Screening of crystals of space group R3c for a target band gap

The target is a band gap of 1.26 eV, with a tolerance of 0.08 eV, and the candidates are 8 crystals of space group R3c. Their band gap is calculated individually with HSE06 in the unnamed code. Earlier calculations provide the mean nearest-neighbour distance for all candidates. These values are collected below.

```
candidate,mean nearest-neighbour distance (Å)
ZnGeO3,1.891
BiFeO3,2.002
LiNbSe3,2.455
ZnSnO3,2.006
ZnSiO3,1.815
CdSnO3,2.077
NaTaO3,2.032
InBiO3,2.134
```

The selection relies on a trend found earlier for crystals of space group R3c: a larger mean nearest-neighbour distance mostly accompanies a smaller band gap. Starting with NaTaO3, one obtains 4.34 eV. Being above the target, the result points to a crystal with a larger mean nearest-neighbour distance. For LiNbSe3, with 2.455 Å, the calculation gives 1.24 eV. The crystal thus meets the target of 1.26 eV, and no further candidate is examined.